Target mean nearest-neighbour distance for SiGeO4 (Cmmm): search over biaxial strain in the (001) plane

At which biaxial strain in the (001) plane does the mean nearest-neighbour distance of SiGeO4 (Cmmm) reach 1.8324 Å, within 0.0008 Å? Calculations with PBE+D3 in CP2K answer this. Each run must use one of the following settings: -1.5, 0, +1.5 and +3 %.

Run 1 at 0 %: 1.8212 Å. The value is too low, and stretching a crystal usually moves its atoms apart. The next setting is therefore +3 %, with a result of 1.8348 Å. Next run at +1.5 %, between 0 % and +3 %, which bracket the target. It gives 1.8306 Å. No setting meets the tolerance. +1.5 % and +3 % are neighbours whose results bracket 1.8324 Å, and the closer of the two is +1.5 % at 1.8306 Å. Linear interpolation places the target near +2.1 %.